The question here is at which pressure the density of CoNi2Cu2 (R3m) reaches 9.64 g/cm³, within 0.03 g/cm³. It is answered with PBEsol calculations in VASP 6.6.1. Calculations for this entry are available only at 0, 5, 10 and 15 GPa.

Starting at 15 GPa, the calculation gives 10.02 g/cm³. Given that pressure raises the density, a result that is too high calls for a move toward 10 GPa. The run there gives 9.83 g/cm³. By a linear estimate from the last two runs, the target should lie near 5.0 GPa. Using the closest available setting, 5 GPa, gives 9.63 g/cm³. This meets the target of 9.64 g/cm³ within the tolerance, and the search is complete.